## Locating the pressure that sets the change in volume per atom of CsOs2O6 (Fd-3m)

The question was at which pressure the change in volume per atom of CsOs2O6 (Fd-3m) comes to -5.20 %, within 0.20 %. We answered it with r2SCAN+D3(BJ)+SOC calculations in the unnamed code. Runs can be performed at 3, 6, 9 and 12 GPa, and at no other setting.

The first run, at 3 GPa, gave -1.92 %. Starting at the limit of the range, the first run gave too high a value. The remaining settings all lie on one side of it. Of these, 6 GPa comes next. Its run gives -3.68 %. A linear estimate from the last two runs places the target near 8.6 GPa. We used the nearest available setting, 9 GPa, and obtained -5.31 %. This lies within the tolerance of the target value. No further runs are needed.

The following table summarizes every run in the sequence in which it was carried out.

| pressure (GPa) | change in volume (%) |
|---|---|
| 3 | -1.92 |
| 6 | -3.68 |
| 9 | -5.31 |